**The mean nearest-neighbour distance of ZrHfO4 (Pc) as a function of pressure: locating a target value**

At which pressure does ZrHfO4 (Pc) reach a mean nearest-neighbour distance of 2.0421 Å, within 0.0030 Å? We determine this by PET-OMAD-S calculations with UPET 0.3.1. The runs can only be carried out at the following settings: 0, 4, 8, 12 and 16 GPa.

We start at 0 GPa and obtain 2.0722 Å. Known from physics: pressure usually brings the atoms closer together. With the current value too high, the search moves to 4 GPa and obtains 2.0588 Å. Drawing a straight line through the last two results, we expect the target near 9.0 GPa. The closest setting we can use is 8 GPa. It gives 2.0437 Å. That is close enough to the target, and no further run is needed.